**Biaxial strain in the (001) plane as a control on the band gap of Ge4TeSeS2 (Pm)**

This search targets a band gap of 0.160 eV, within 0.010 eV, for Ge4TeSeS2 (Pm). The variable is the biaxial strain in the (001) plane, and LDA calculations in GPAW supply each value. The structures we use had previously been relaxed with a different method, rev-vdW-DF2. Runs are available at -1, 0, +1 and +2 % and at no other settings.

The search starts at +2 %, where the result is 0.371 eV. With the first run at the edge of the range and its value too high, every remaining candidate lies on one side. The search turns to 0 % and obtains 0.234 eV. Drawing a straight line through the two latest results puts the target near −1.1 %. At −1 %, the closest setting on offer, the result is 0.154 eV. This meets the target of 0.160 eV within the tolerance, so no further runs are needed.

For reference, the table below gives the full sequence of runs described so far.

| strain (%) | band gap (eV) |
|---|---|
| 2 | 0.371 |
| 0 | 0.234 |
| −1 | 0.154 |